**Determination of the share of Te replaced by Se that yields a prescribed lattice parameter b in Ge2BiSbTe5 (Cm)**

For Ge2BiSbTe5 (Cm), the share of Te replaced by Se giving a lattice parameter b of 5.8174 Å within 0.0200 Å is searched for, using MACE-MPA-0 as implemented in MACE. The settings considered here are restricted to 0, 20, 60, 80 and 100 %.

The search is begun at 60 %, where 5.9585 Å is found. The result exceeds the target. A second run, at 100 %, is needed to establish the direction, and it gives 5.8264 Å. The result is therefore sufficiently close to the target of 5.8174 Å, and no further runs were needed.